Minimum direct gap of crystals of space group I-4 that contain sulfur: screening for a target value

Target: minimum direct gap of 1.3 eV, within 0.1 eV, among 10 crystals of space group I-4 that contain sulfur. Method LDA, program SIESTA, one candidate per run.

From earlier calculations, the mean nearest-neighbour distance is available for every candidate. These values are tabulated below.

| candidate | mean nearest-neighbour distance (Å) |
|---|---|
| CuAg2PS4 | 2.2032 |
| LiCdPS4 | 2.1670 |
| LiZnPS4 | 2.1413 |
| ZnAg2GeS4 | 2.3177 |
| LiGeBS4 | 2.0382 |
| AlGaCu2S4 | 2.2643 |
| CuAu2PS4 | 2.2051 |
| Cu2ZnSnS4 | 2.2823 |
| Li2CuPS4 | 2.1718 |
| In2CuAgS4 | 2.3424 |

The selection was guided by earlier results for crystals of space group I-4 that contain sulfur, according to which those with a larger mean nearest-neighbour distance mostly have a smaller minimum direct gap.

1. First run, CuAu2PS4: minimum direct gap 0.6 eV.
2. This is too low, so a crystal with a smaller mean nearest-neighbour distance is taken next: LiCdPS4, with 2.1670 Å. It gives 2.8 eV.
3. By the linear estimate, the mean nearest-neighbour distance should be about 2.1930 Å. Nearest among the remaining crystals: CuAg2PS4, 2.2032 Å, giving 1.3 eV.

The crystal sought is therefore this one. No further candidates were examined.